Task: find the biaxial strain in the (010) plane at which the density of TaNbO5 (Pm) reaches 5.95 g/cm³, within 0.01 g/cm³. Calculations with PBE in VASP 6.6.1 answer this. Calculations can be set up at -1, 0, +1 and +2 % and at no other settings.

A first calculation at -1 % yields 6.06 g/cm³. The value is too high. Since stretching a crystal usually lowers its density, the next run uses 0 %, which gives 5.95 g/cm³. The result lies within the tolerance, and no further runs are needed.